Task: among 10 films with (110) faces, find one with an ionisation energy of 3.57 eV (tolerance 0.10 eV). Method: PBEsol, in Quantum ESPRESSO, one candidate per run. For each candidate, the band gap is already available from earlier calculations:

```json
[
  {"candidate": "BN(110)", "crystal structure": "zinc blende", "film": "12.7 Å", "band gap (eV)": 2.4},
  {"candidate": "Na2Mg2SbAs(110)", "crystal structure": "Pmma", "film": "4.5 Å", "band gap (eV)": 1.0},
  {"candidate": "Sc2InN3(110)", "crystal structure": "I4/mmm", "film": "4.5 Å", "band gap (eV)": 1.0},
  {"candidate": "Sc4AlN5(110)", "crystal structure": "I4/mmm", "film": "8.8 Å", "band gap (eV)": 0.3},
  {"candidate": "ZnBe3O4(110)", "crystal structure": "Amm2", "film": "5.1 Å", "band gap (eV)": 3.0},
  {"candidate": "Pb3SeS2(110)", "crystal structure": "I4/mmm", "film": "6.0 Å", "band gap (eV)": 1.4},
  {"candidate": "LiVF4(110)", "crystal structure": "I4_1/a", "film": "6.9 Å", "band gap (eV)": 0.7},
  {"candidate": "Rb2Tl3I5(110)", "crystal structure": "–", "film": "15 Å, Rb at the surface", "band gap (eV)": 1.8},
  {"candidate": "Mg4ZnO5(110)", "crystal structure": "I4/m", "film": "14.2 Å", "band gap (eV)": 2.5},
  {"candidate": "C(110)", "crystal structure": "diamond", "film": "7.5 Å, H-capped", "band gap (eV)": 2.2}
]
```

Earlier results for films with (110) faces show that those with a larger band gap mostly have a higher ionisation energy. This guides the choice among the candidates.

The first candidate is Rb2Tl3I5(110). Its ionisation energy: 4.73 eV. The result exceeds the target. Next: Sc2InN3(110), whose band gap is smaller (1.0 eV). Result: 4.06 eV. Estimate (straight line, last two results): band gap of 0.4 eV. Remaining candidate closest to it: Sc4AlN5(110), 0.3 eV. Result: 3.61 eV. This crystal is the one sought, and the search ends.